We look for a crystal with a transverse speed of sound of 3.0 km/s, allowing 0.1 km/s. There are 10 candidates, all crystals of space group P1. The calculations use MACE-MPA-0 in MACE, one candidate at a time.

Earlier calculations give the volume per atom of each candidate. The table lists them.

| candidate | volume per atom (Å³) |
|---|---|
| ZnCd2Hg3Te6 | 35.584 |
| Zn4AsPH2O10 | 11.854 |
| Si3CO8 | 14.704 |
| Al2Ga4AsP5 | 21.350 |
| Al2Ga4As3P3 | 22.245 |
| AlGa7C2O8 | 13.869 |
| MgZn3Si4N8 | 10.693 |
| ScAl3Ga4O12 | 10.762 |
| K4Zn3CdO6 | 16.589 |
| Zn2CdSe2S | 24.501 |

Earlier results for crystals of space group P1 show that a larger volume per atom mostly goes with a lower transverse speed of sound. We use this to choose.

ScAl3Ga4O12 is calculated first. Its transverse speed of sound is 4.1 km/s. This is too high, so we need a larger volume per atom. Al2Ga4AsP5 has 21.350 Å³. Its result is 3.4 km/s. From the last two results, a straight line points to a volume per atom near 27.400 Å³. Zn2CdSe2S is nearest among the rest, at 24.501 Å³. It gives 2.1 km/s. A straight line through the last two results puts the target at a volume per atom of about 22.320 Å³. Of those left, Al2Ga4As3P3 comes nearest, with 22.245 Å³. It gives 3.1 km/s. This is the crystal we were looking for.